Transverse strain of Fe (hcp) as a function of strain along [11-20] under uniaxial stress

Calculations with PET-OMAD-S in UPET are carried out at several settings of strain along [11-20] under uniaxial stress in order to determine where the transverse strain of Fe (hcp) reaches -0.7 %, within 0.1 %. The set of admissible settings is restricted to -3, -1.5, +1.5 and +3 %.

At +1.5 %, the starting point, the calculation returns -0.4 %.

The present value is too high. As a crystal that is stretched in one direction usually shrinks across it, the appropriate next setting is +3 %. The calculation at this setting gives -0.7 %.

As this lies within the tolerance, the search terminates here.